In this exercise, we look for the pressure at which In2Ge2O7 (Fd-3m) has a volume per atom of 10.298 Å³, to within 0.010 Å³. The calculations use r2SCAN+D3(BJ) in VASP. Keep in mind that runs exist for 0, 2, 4 and 6 GPa only.

We start at 0 GPa and get 10.467 Å³. At this point the result is too high, and pressure lowers the volume per atom. The search therefore continues with 2 GPa, which yields 10.379 Å³. The linear estimate from the last two runs is about 3.8 GPa. Of the available settings, 4 GPa is nearest. It gives 10.294 Å³. That is close enough to the target of 10.298 Å³, and we stop after three runs.